The density of states near the Fermi level of crystals of space group Pm that contain phosphorus: locating a target value

The task is to find, among 12 crystals of space group Pm that contain phosphorus, a crystal whose density of states near the Fermi level is 0.619 states/eV per atom. A deviation of 0.020 states/eV per atom is allowed. The calculations use r2SCAN in VASP, one crystal after another. The crystal structures were relaxed beforehand with PBE.

We start from the mean atomic mass, which is known for all candidates:

| candidate | mean atomic mass (u) |
|---|---|
| AlBPN | 20.7 |
| Ta2WMoP4 | 95.7 |
| Ta2NbMoP4 | 84.3 |
| TiAlGa2P4 | 42.3 |
| AlGa2AuP4 | 60.9 |
| GaBPN | 31.4 |
| FeMoSbP | 76.1 |
| AlGa2BiP4 | 62.4 |
| TaNb3P4 | 72.9 |
| Ta2VMoP4 | 79.1 |
| FeMoBiP | 97.9 |
| FeMoPbP | 97.5 |

Earlier results for crystals of space group Pm that contain phosphorus show that those with a higher mean atomic mass mostly have a higher density of states near the Fermi level. We use this to choose the next candidate. The search begins with TiAlGa2P4, which gives 0.363 states/eV per atom. The value falls short of the target. Next is TaNb3P4, with a higher mean atomic mass, namely 72.9 u. The calculation gives 0.621 states/eV per atom. This is the crystal sought. We found it after two runs.